## Adjusting biaxial strain in the (0001) plane to reach a target mean nearest-neighbour distance in Ni6Ge2P (P-62m)

The aim is to find the biaxial strain in the (0001) plane that brings the mean nearest-neighbour distance of Ni6Ge2P (P-62m) to 2.310 Å, to within 0.001 Å. Each run is a calculation with SevenNet-l3i5 in SevenNet 0.13.0. Calculations are available only at -1, 0, +1 and +2 %.

Starting at -1 %, the result is 2.297 Å. So far the value is too low. It is known that stretching a crystal usually moves its atoms apart, and this points to 0 % as the next setting. The calculation there gives 2.303 Å. By a linear estimate from the last two runs, the target lies at about +1.2 %. The closest setting that can be used is +1 %, and it gives 2.310 Å. The result is within the tolerance, and with that the search is complete after three runs.

The following table gives every run mentioned above, listed in the order they were made.

\begin{tabular}{lr}
\hline
strain (\%) & mean nearest-neighbour distance (Å) \\
\hline
-1 & 2.297 \\
0 & 2.303 \\
1 & 2.310 \\
\hline
\end{tabular}